Volume per atom of AlBN2 (P3m1) as a function of pressure

At which pressure does the volume per atom of AlBN2 (P3m1) reach 7.993 Å³, within 0.010 Å³? We answer this with calculations using LDA in VASP 6.6.1. The available settings are 0, 2, 4 and 8 GPa. Values between them cannot be run.

Run 1 is at 0 GPa and gives 8.051 Å³.

The next run uses 2 GPa and gives 7.991 Å³. This choice follows from two facts: the value so far is too high, and pressure lowers the volume per atom. The value is close enough to the target of 7.993 Å³, so no further run is needed.